**Finding the biaxial strain in the (110) plane that gives CeGa2Pd2 (P4/nmm) a chosen in-plane stress**

Suppose we want the in-plane stress of CeGa2Pd2 (P4/nmm) to be −0.113 GPa, within 0.040 GPa. At which biaxial strain in the (110) plane does this happen? We find out through calculations with PET-OMat-S, run in UPET 0.3.1. Only -1.5, -0.75, +0.75 and +1.5 % are available as settings for the runs, and any answer must be chosen from among them.

We begin with a first run at −1.5 %, which gives −0.240 GPa. Since the result so far is too low and since more stretching needs more tensile stress, the sensible next step is −0.75 %. Running it gives −0.108 GPa. This is close enough to −0.113 GPa to count as a match, so no further runs are needed. In total we made two runs. By interpolating between our results, we find that exactly −0.113 GPa corresponds to about −0.778 %.